**Tuning the volume per atom of BaSrTi2O6 (P4/mmm) by biaxial strain in the (001) plane**

For BaSrTi2O6 (P4/mmm), the question is which biaxial strain in the (001) plane gives a volume per atom of 12.370 Å³ within 0.020 Å³. Each run is an r2SCAN calculation in VASP. Calculations are available only at -0.8, 0, +0.8 and +1.6 %.

Starting at +0.8 %, the run gives 12.513 Å³.

So far the value is too high. It is known that stretching a crystal usually gives it more volume. Accordingly 0 % is tried next and yields 12.379 Å³. This satisfies the tolerance. No more settings are tried.